## The uniaxial stress of AlCuTe2 (I-42d) as a function of strain along [110] under uniaxial stress

At which strain along [110] under uniaxial stress does the uniaxial stress of AlCuTe2 (I-42d) reach 1.49 GPa, within 0.20 GPa? This is answered here by calculations with PBE in GPAW. For reference, the available settings are -2.4, -1.2, +1.2 and +2.4 %, and no others.

Starting at +1.2 %, the calculation gives 0.77 GPa. So far the result is too low, and more stretching needs more tensile stress. The search therefore continues with +2.4 %, and the value becomes 1.49 GPa. The value is now close enough to 1.49 GPa, and the search ends after two runs.